The aim was to find, among 11 crystals of space group Pm, one whose formation energy is -0.51 eV/atom to within 0.04 eV/atom, calculating candidates one after another with PBE in VASP. We already had the mean atomic mass of each candidate, listed here.

<table>
<tr><th>candidate</th><th>mean atomic mass (u)</th></tr>
<tr><td>Al2Ga2Sb2AsP</td><td>67.85</td></tr>
<tr><td>MnFe3P2</td><td>47.40</td></tr>
<tr><td>Zr3TiAl3Sn</td><td>65.15</td></tr>
<tr><td>Zr2Mo2Si3Ge</td><td>66.40</td></tr>
<tr><td>NiPtIr2Ge4</td><td>116.09</td></tr>
<tr><td>CuAg2Sn</td><td>99.50</td></tr>
<tr><td>Rb2Cd8As5P</td><td>92.24</td></tr>
<tr><td>Co2Ni2SiGe3</td><td>60.15</td></tr>
<tr><td>YAl3N4</td><td>28.23</td></tr>
<tr><td>CdNi3Ge4O8</td><td>44.19</td></tr>
<tr><td>MgZn3Cd2O6</td><td>45.10</td></tr>
</table>

The choice is guided by earlier results for crystals of space group Pm, in which a higher mean atomic mass mostly came with a higher formation energy.

The search began with CuAg2Sn, with a result of 0.03 eV/atom. The value is above the target, and the next candidate therefore has a lower mean atomic mass. For Zr2Mo2Si3Ge, with 66.40 u, the result is -0.31 eV/atom. Joining the last two results by a straight line suggests a mean atomic mass of roughly 46.93 u. The closest remaining candidate is MnFe3P2, at 47.40 u, which yields -0.51 eV/atom. The target, -0.51 eV/atom, is thus matched within the tolerance, and the search ends with this crystal after three runs.